Goal: find the pressure at which the lattice parameter c of ScGaO3 (R3c) equals 13.65 Å to within 0.02 Å. Method: PBE calculations in Quantum ESPRESSO 7.5. Runs can be done at 0, 2.5, 5, 7.5 and 10 GPa, and at no other setting.

The first run, at 0 GPa, gives 13.94 Å.

The next run uses 5 GPa and gives 13.75 Å. This choice follows from two facts: the value so far is too high, and pressure usually shortens the lattice parameters.

A straight line through the last two runs reaches the target at about 7.6 GPa. The nearest available setting is 7.5 GPa, and it gives 13.66 Å.

The target is reached at 7.5 GPa, where the result is 13.66 Å. This required three runs.